The following runs, performed with PBEsol in VASP, seek the thickness of a film with (110) faces that brings the mean nearest-neighbour distance of AlSb (Cmcm) to 2.7518 Å, with a tolerance of 0.0040 Å. Calculations are available only at the following settings: 4.2, 8.4, 12.5 and 16.7 Å.

The initial setting is 4.2 Å, and the corresponding result is 2.6889 Å. At the extreme setting used first, the value was too low. This leaves only the settings on one side to be tried. The run at 8.4 Å gives 2.7400 Å. Although the last step brought the value closer to the target, it was insufficient, and a run at 16.7 Å, further along, follows. It yields 2.7652 Å. With the target enclosed by the runs at 8.4 Å and 16.7 Å, the following calculation is made at the intermediate setting 12.5 Å, giving 2.7502 Å. This is close enough to the target of 2.7518 Å to satisfy the tolerance. The search therefore ends, having required four runs.